This memo describes a search for the biaxial strain in the (001) plane at which TiSi2O6 (C222) has a maximum zone-centre phonon frequency without LO shift of 1149.74 cm⁻¹, within 2.00 cm⁻¹. Each run is a calculation with PBEsol in VASP. Calculations can be run only at the following settings: -1.5, -0.75, 0, +0.75 and +1.5 %.

At -1.5 %, the first calculation gives 1165.42 cm⁻¹. The starting setting sat at the edge of what is available, and the value it produced is too high. That leaves only settings on one side. Running -0.75 % next gives 1157.40 cm⁻¹. A straight line through the last two runs reaches the target at about -0.03 %. The nearest available setting is 0 %, which gives 1148.84 cm⁻¹. That is within the accepted range of the target, so the search finishes here.

The runs discussed so far are summarized below, in the sequence in which they were performed.

\begin{tabular}{lr}
\hline
strain (\%) & max. phonon at Γ, no LO shift (cm⁻¹) \\
\hline
-1.5 & 1165.42 \\
-0.75 & 1157.40 \\
0 & 1148.84 \\
\hline
\end{tabular}